**Screening of point defects in crystals that contain cadmium for a given change in volume per atom**

Among 10 point defects in crystals that contain cadmium, one with a change in volume per atom of 1.274 % (tolerance 0.100 %) is sought. Candidates are calculated one by one using Stillinger-Weber in LAMMPS 22 Jul 2025.

Table of distances to the site's neighbours for all candidates, taken from earlier calculations:

```
candidate    crystal structure                      defect  mean distance to neighbours (Å)
ZnCd5Hg2Se8                 Cm   S-doped, cell of 32 atoms                            2.546
Cd4TeSe3                    Cm   S-doped, cell of 32 atoms                            2.579
ZnCd2Te2Se                P3m1   S-doped, cell of 24 atoms                            2.586
Cd5Se2S3                   R3m  Te-doped, cell of 30 atoms                            2.722
CdHgS2                  Pna2_1  Se-doped, cell of 32 atoms                            2.601
Cd4Hg2SeS5                  Cm  Te-doped, cell of 36 atoms                            2.724
ZnCd3Te4                 P-43m  Se-doped, cell of 32 atoms                            2.621
ZnCd2Te3                  P3m1  Hg-doped, cell of 24 atoms                            2.777
ZnCdSe2                   P3m1  Te-doped, cell of 36 atoms                            2.672
Zn2Cd2HgS5                 R3m  Te-doped, cell of 30 atoms                            2.657
```

For point defects in crystals that contain cadmium, earlier results link a larger distance to the site's neighbours to a mostly larger change in volume per atom. The next candidate is chosen on that basis.

Starting with Te-doped Cd5Se2S3, the calculated change in volume per atom is 1.445 %. Too high. Moving to a smaller distance to the site's neighbours, Te-doped ZnCdSe2 (2.672 Å) is calculated and yields 1.254 %. This crystal meets the target, and no further candidates need to be checked.